The minimum direct gap of ScInN2 (P4/mmm) depends on the thickness of a film with (110) faces, and the task is to find the setting at which it equals 1.574 eV within 0.007 eV. All calculations use HSE06 in VASP. Structural relaxation had been carried out with LDA before the properties were calculated. Runs can be carried out only at 4.5, 6.8, 9 and 11.3 Å, so the answer has to be found among these settings.

The search begins at 6.8 Å, where the result is 1.596 eV.

The value lies above the target. Since one run alone does not indicate the direction to take, a second calculation is done at 9 Å, which gives 1.746 eV.

The last step went in the wrong direction, so the next run is made on the other side, at 4.5 Å. It gives 1.578 eV.

This result lies close enough to the target, so no further runs are needed.